The aim is to find the biaxial strain in the (010) plane at which the volume per atom of AlFe3Mo3Ge (Pm) reaches 13.947 Å³, within 0.020 Å³. This is determined from PBE calculations in GPAW 26.7.0. Only the following settings can be computed: 0, +0.8, +1.6 and +2.4 %.

A first run at +0.8 % yields 14.095 Å³. The last result is too high. Given that stretching a crystal usually gives it more volume, the search moves to 0 %. This setting yields 13.948 Å³. With 13.948 Å³ at 0 %, the target is reached. In total, two runs were needed.